## Screening of crystals that contain indium for a target density

Calculations with MS2 in VASP are used to find, among 9 crystals that contain indium, a crystal whose density equals 16.1 g/cm³ to within 0.3 g/cm³. Only one candidate is calculated at a time.

The table below summarizes the mean atomic mass of each candidate, which does not need to be calculated.

```
candidate             mean atomic mass (u)
TaInO4 (P2/c)                           60
InAu6Sn (Fm-3m)                        177
In2Pt (antifluorite)                   142
ScInPt2 (Heusler)                      137
GaInAsN (R3m)                           68
YIn3N4 (Pm-3m)                          61
In3I2Br (P-6m2)                        113
In2Au (antifluorite)                   142
In2NiSn (Heusler)                      102
```

Candidates were chosen with reference to earlier results for crystals that contain indium, which show that a higher mean atomic mass mostly goes with a higher density. The first candidate is In3I2Br, for which a density of 4.8 g/cm³ is obtained. Since the value is too low, the search moves to a higher mean atomic mass. For In2Pt, with 142 u, 11.0 g/cm³ is obtained. Assuming a linear relation between the last two points, the target corresponds to a mean atomic mass of roughly 166 u. Among the candidates left, InAu6Sn is closest at 177 u, and it yields 16.3 g/cm³. This is within the tolerance of the target, 16.1 g/cm³, and this crystal is therefore identified as the one sought. The search ended after three runs.